For W3MoO12 (P4mm), the task is to find the biaxial strain in the (001) plane at which the strain normal to the plane equals 1.9 % to within 0.2 %. The runs below are PET-OMat-S calculations done in UPET. You may choose only among -2, -1, +1 and +2 %, since no other settings can be run.

We start at -1 %. This gives 0.9 %.

At this point the value is too low. It is known that a crystal that is stretched in a plane usually gets thinner across it, so the search moves to -2 %. The result there is 2.0 %. Since this is close enough to 1.9 %, the search is complete.